## Screening point defects in crystals that contain chlorine for a target substitution energy

There are 8 point defects in crystals that contain chlorine. We need one with a substitution energy of -0.50 eV within 0.10 eV. Each candidate is run separately with PET-MAD-S 1.6 in UPET. Earlier calculations give the change in volume per atom of each candidate:

```
candidate,crystal structure,defect,change in volume (%)
NaLiAg2Cl4,Pmm2,"Pb-doped, cell of 32 atoms",3.92
Mg2SnPCl3,P4/mmm,"Al-doped, cell of 28 atoms",-3.27
Mg2MoN2Cl,P-6m2,"Bi-doped, cell of 24 atoms",6.78
Rb2SbCl6,Fm-3m,"Br-doped, cell of 36 atoms",2.74
CuCl,zinc blende,"S-doped, cell of 32 atoms",-0.07
Mg2AsCl,P3m1,"Si-doped, −1.2% biaxial strain in the (0001) plane, cell of 36 atoms",0.62
Cu4BrCl3,P3m1,"S-doped, cell of 32 atoms",0.10
K3BaSe2Cl,P4/mmm,"Te-doped, cell of 28 atoms",2.09
```

Earlier results on point defects in crystals that contain chlorine are used here. In that group, the substitution energy is mostly higher where the change in volume per atom is larger. We start with Pb-doped NaLiAg2Cl4. Result: 2.71 eV. Too high, so we look for a smaller change in volume per atom. S-doped Cu4BrCl3 has 0.10 %. It gives 0.26 eV. By a straight line through the last two results, the target lies near -1.08 % in change in volume per atom. S-doped CuCl is closest at -0.07 %. It gives 0.17 eV. Above target. Next candidate: Al-doped Mg2SnPCl3, whose change in volume per atom is smaller at -3.27 %. Result: -1.22 eV. The search ends here without a match. The expected change in volume per atom lies between -3.27 % and -0.07 %. This follows from the data collected and the rule used to pick candidates. The untried candidates all lie outside this range. S-doped CuCl came closest, with 0.17 eV.